The aim was to find, among 12 crystals of space group Imm2 that contain nitrogen, one whose density of states near the Fermi level is 0.63 states/eV per atom to within 0.01 states/eV per atom. I used PBEsol in VASP 6.6.1 and calculated one candidate at a time. I start from the volumes per atom obtained in earlier calculations, which the table below gives for each candidate.

```
candidate    volume per atom (Å³)
ZrHfTi2NbN5                10.519
HfTiRuN3                   10.645
NbMoN2                     10.261
HfTiMoN3                   10.222
HfNbVN3                    10.260
HfTiCrN3                    9.825
AlIn2SbN2                  18.823
TiVMoN3                     9.235
Hf2NbCN2                   11.316
HfTaWN3                    10.657
HfNb3N4                    10.634
HfTiWN3                    10.239
```

For crystals of space group Imm2 that contain nitrogen, earlier results indicate that a larger volume per atom mostly goes with a smaller value of density of states near the Fermi level, and I chose the candidates with this in mind. My first calculation was for HfNb3N4. The result is 0.33 states/eV per atom. The result lies below the target, so the next candidate was TiVMoN3, with a smaller volume per atom of 9.235 Å³. Its result is 0.63 states/eV per atom. This is the crystal sought, with a value that matches 0.63 states/eV per atom within the tolerance.